Strain along [0001] under uniaxial stress as a control parameter for the effective hole mass of La2SeO2 (P-3m1)

The target is an effective hole mass of 0.930 mₑ for La2SeO2 (P-3m1), within 0.006 mₑ. The corresponding strain along [0001] under uniaxial stress is located by a sequence of optB88-vdW calculations in CP2K. All values refer to crystal structures that had been relaxed with PBEsol in an earlier step. Within the present scheme, calculations are possible exclusively at -2, -1, 0, +1 and +2 %.

Starting at 0 %, the calculation returns 0.901 mₑ. This is below the target. To establish which way the value changes, a second run is made at -2 %, with the result 0.969 mₑ.

A linear estimate from the last two runs gives about -0.9 %. Since -1 % is the nearest available setting, it is used next, yielding 0.933 mₑ. Since this is within the tolerance, the search terminates here, having required three runs.

The table below lists every run from the preceding description, ordered by time of execution.

```
strain (%)  hole mass (mₑ)
0                    0.901
-2                   0.969
-1                   0.933
```